### Adjusting the density of states near the Fermi level of W3Si5Ge (Imm2) by varying the thickness of a film with (010) faces

Which thickness of a film with (010) faces brings the density of states near the Fermi level of W3Si5Ge (Imm2) to 0.448 states/eV per atom, within 0.008 states/eV per atom, was established by successive PBE calculations with VASP. Calculations are available only at 4.9, 9.8, 14.6 and 19.5 Å, so the search is confined to these settings.

At 19.5 Å, the initial run yields 0.364 states/eV per atom. With the first run placed at one end of the range of settings and its result too low, the remaining candidates all lay on one side, and the following run, at 9.8 Å, gave 0.518 states/eV per atom. Between 9.8 Å and 19.5 Å the value passes through the target, so 14.6 Å is chosen next. It gives 0.453 states/eV per atom. This lies within the tolerance, and the search ended there.